**How the volume per atom of PdPtSi2 (Pmn2_1) depends on biaxial strain in the (001) plane: status of the search**

The question for PdPtSi2 (Pmn2_1) is at which biaxial strain in the (001) plane its volume per atom reaches 15.43 Å³, within 0.02 Å³. I am answering it with r2SCAN calculations in VASP. I can only run calculations at the following settings: 0, +1, +2 and +3 %.

My first calculation was at +2 %. The result is 15.25 Å³.

The value so far was too low. Since stretching a crystal usually gives it more volume, I moved to +3 %, on the side this points to, and obtained 15.42 Å³. That is close enough to the target of 15.43 Å³, and the search ends here.